We look for a crystal with an elastic constant C13 of 93.9 GPa, give or take 3.0 GPa, among 12 crystals that contain indium. The calculations use SevenNet-0 in SevenNet 0.13.0 and are done for one candidate at a time. Earlier calculations give the formation energy of each candidate, listed in the table below.

```
candidate            formation energy (eV/atom)
GaInS3 (P6_3/mmc)                         -0.49
AlInAsP (P3m1)                            -0.37
In3Sb2P (I4/mmm)                           0.02
In4NiAg (I422)                            -0.05
Sc2Al3GaIn2O12 (R3)                       -2.61
AlInB2N4 (P3m1)                           -0.42
ScAlIn2O6 (P-6m2)                         -2.41
Ga2InP3 (I-4m2)                           -0.34
AlGa3In2As6 (P3m1)                        -0.31
Lu2GaInO6 (P-6m2)                         -2.71
ScInO3 (R-3c)                             -2.46
ScAlIn2N4 (P3m1)                          -0.67
```

Among crystals that contain indium, a higher formation energy mostly goes with a lower elastic constant C13, according to earlier results. This helps us choose the next candidate. Our first choice is In4NiAg, which gives 50.5 GPa. Too low. We therefore choose ScAlIn2O6, whose formation energy is lower (-2.41 eV/atom), and find 112.4 GPa. We are above the target, so we move to ScAlIn2N4, with a higher formation energy of -0.67 eV/atom. Its result is 95.2 GPa. We have found the crystal we were looking for, which ends the search.